One at a time, 11 crystals that contain gold are calculated with PBEsol in CP2K until one has a minimum direct gap of 0.530 eV, within 0.040 eV. The structures had been relaxed beforehand with PBE.

Known in advance for every candidate is its mean atomic mass, given here.

| candidate | structure | mean atomic mass (u) |
|---|---|---|
| RbNaAu6S4 | Cm | 118 |
| Na3AuBr4 | I4/mmm | 73 |
| TlAu7O4 | C2/m | 137 |
| NaAu7O4 | C2/m | 122 |
| LiAu7O4 | C2/m | 121 |
| CsRbAu6S4 | Cm | 127 |
| Na12CuAgAu2O8 | Amm2 | 40 |
| RbKAu6S4 | Cm | 120 |
| InAu7O4 | C2/m | 130 |
| RbAgAu6S4 | Cm | 125 |
| InAuS3 | C2/c | 82 |

Earlier results for crystals that contain gold show that those with a higher mean atomic mass mostly have a smaller minimum direct gap. This guides the choice here, though the rule is drawn from crystals that contain gold only.

RbNaAu6S4 is calculated first and gives 1.115 eV. That is too high, so next comes a crystal with a higher mean atomic mass: TlAu7O4, at 137 u. It gives 0.556 eV. Having found the crystal that meets the target, the search stops after two runs.